## Determination of the pressure that yields a target minimum direct gap in H11C16N3 (P-1)

This study seeks the pressure that brings the minimum direct gap of H11C16N3 (P-1) to 3.21 eV, within 0.02 eV, by means of PBE0 calculations with the unnamed code. All calculations were performed on structures previously relaxed at the HSE06+D3 level. Calculations could be carried out only at 0, 1, 2, 3 and 4 GPa.

The first run, at 0 GPa, gives 3.34 eV. A result that is too high at the outermost setting leaves only one direction open. The subsequent run therefore used 1 GPa, for which the value was 3.21 eV. The value thus meets the target of 3.21 eV within the stated tolerance, and the search ends here after two runs.